This part looks for a crystal among 12 crystals that contain sulfur whose Debye temperature is 177.84 K, with a tolerance of 10.00 K. Candidates are calculated one after the other with PBEsol, using VASP 6.6.1.

The table below lists the known mean atomic mass for each of the candidates.

| candidate | structure | mean atomic mass (u) |
|---|---|---|
| Na7LiS4 | P-43m | 25 |
| CaMg3S4 | Pm-3m | 30 |
| Hg2SeS | P-4m2 | 128 |
| Cd4Te2SeS | Cm | 102 |
| ZnHgS2 | P6_3mc | 83 |
| Pb3SeS2 | I4/mmm | 127 |
| ScGaAg2S4 | I-42m | 57 |
| TlCuS2 | P-4m2 | 83 |
| Zn2HgSe2S | I-4m2 | 87 |
| Ge3Se2S | P-3m1 | 68 |
| AlGaS3 | R3c | 39 |
| LiSiBS4 | I-4 | 25 |

Earlier results for crystals that contain sulfur show that those with a higher mean atomic mass mostly have a lower value of the Debye temperature. This was used to guide the choice of candidates. For the first candidate, ZnHgS2, the calculated Debye temperature is 226.05 K. The result lies above the target, so Cd4Te2SeS is tried next, as its mean atomic mass is higher (102 u). It gives 174.30 K. This matches the target of 177.84 K within the tolerance, so the search among the crystals ends here.